# GeO (P4/nmm): pressure required for a target band gap

The pressure is sought at which GeO (P4/nmm) has a band gap of 0.90 eV, within 0.01 eV, using calculations with rev-vdW-DF2 in VASP. Calculations are available only at 0, 0.5, 1 and 1.5 GPa.

Starting at 0 GPa, the result is 1.06 eV. The value from the first run, made at an extreme setting, exceeds the target. With the search thus confined to one side, 0.5 GPa follows and gives 1.01 eV. Drawn through the last two runs, a straight line meets the target at about 1.60 GPa. The next run is at 1.5 GPa, the nearest setting, and gives 0.91 eV. This falls within the tolerance, which concludes the search.